# The mean nearest-neighbour distance of MgCu2SnS4 (I-4) as a function of biaxial strain in the (001) plane

For MgCu2SnS4 (I-4) I wanted the biaxial strain in the (001) plane at which the mean nearest-neighbour distance reaches 2.3750 Å, within 0.0007 Å. I searched for it with PBE calculations in VASP. Runs can be done at 0, +1, +2 and +3 % and at no other setting.

I began with a run at +2 % and got 2.3702 Å.

The value so far is too low. Since stretching a crystal usually moves its atoms apart, I moved to +3 %, which gave 2.3753 Å.

Since this lies within the tolerance, no further runs were needed. The search took two runs in total.